**Minimum direct gap of PF3 (P6_3) as a function of pressure**

At which pressure does the minimum direct gap of PF3 (P6_3) equal 5.684 eV, within 0.004 eV? The question is answered by LDA calculations in VASP 6.6.1. Before these calculations, the structures had been relaxed with rev-vdW-DF2. No settings other than 0, 1, 2, 3 and 4 GPa are accessible to calculation.

Starting at 3 GPa, the calculation gives 5.673 eV. The result falls short of the target, but one run does not indicate the direction of change. A second run at 2 GPa gives 5.683 eV. As this is within the tolerance of the target value, no further runs were made. The search required two runs.